The aim here is to find the share of Li replaced by Na for which LiF (rock salt) has a lattice parameter a of 4.20 Å, to within 0.03 Å. Calculations were carried out with the unnamed code at the r2SCAN+rVV10 level. Runs are available at 0, 25, 75 and 100 % and at no other settings.

We began at 0 %, which yields 3.97 Å.
An undershoot at the very first run, which used the outermost setting, leaves a single direction open. Moving one step in that direction, to 75 %, gives 4.47 Å.
From the last two runs, a linear estimate puts the target at approximately 35 %. At 25 %, the closest available setting, the value is 4.19 Å.
This meets the target within the tolerance, and the search is therefore complete.